The task was to find the strain along [100] under uniaxial stress that brought the volume per atom of Ge3SnTe4 (C2/m) to 26.98 Å³, within 0.02 Å³. Calculations were done with PBEsol in VASP. Runs were possible only at -3.6, -2.4, -1.2 and 0 %.

We started at −3.6 %, which gave 26.68 Å³. So far the value had been too low. As stretching a crystal usually gives it more volume, the search continued at −2.4 %, where the result was 26.80 Å³.

The previous step fell short, so 0 %, further along, came next. It gave 27.05 Å³. From a straight line through the last two points, the target lay at about −0.7 %. The run at −1.2 %, the nearest setting, gave 26.93 Å³. No setting met the tolerance. The target of 26.98 Å³ lay between the results for −1.2 % and 0 %, which are neighbouring settings, but neither was close enough. The closest was −1.2 %, at 26.93 Å³, and a straight line between the two results reached the target at about −0.7 %.